We search 17 crystals that contain aluminium for an effective hole mass of 1.577 mₑ, within 0.060 mₑ, using LDA calculations in CP2K, one candidate after another. The crystal structures were relaxed beforehand with PBE, a different method from the one used for these values. For each candidate, the minimum direct gap was obtained in earlier calculations. The values are collected here.

| candidate | structure | minimum direct gap (eV) |
|---|---|---|
| Sc4AlGaN6 | C2/m | 0.867 |
| Al3Ga3In2N8 | Cm | 1.293 |
| Al3Ga2As5 | R3m | 0.695 |
| AlGaInN3 | Cm | 1.247 |
| Al3GaIn4N8 | Cm | 0.730 |
| AlGaO3 | R-3 | 3.759 |
| Al4Ga3As7 | R3m | 0.606 |
| AlGaIn2O6 | Cm | 1.309 |
| Al2GaBN4 | P3m1 | 3.461 |
| Al7GaN8 | P3m1 | 3.403 |
| Sc2AlN3 | Immm | 1.509 |
| Al2GaIn4P7 | R3m | 0.523 |
| Al4InBN6 | P3m1 | 1.331 |
| Al2AsP | R3m | 1.970 |
| Sc4AlInN6 | C2 | 1.655 |
| Al3Ga5N8 | Cm | 2.532 |
| Al2GaN3 | P3m1 | 2.780 |

To pick the next candidate, we use a trend seen in earlier results for crystals that contain aluminium: a larger minimum direct gap mostly comes with a larger effective hole mass.

As a first candidate, Al3Ga5N8 gives 0.534 mₑ. Since the result is too low, we pick a crystal with a larger minimum direct gap, namely AlGaO3 (3.759 eV), and get 1.587 mₑ. Since the result lies within the tolerance, the search is over and this crystal is the one sought.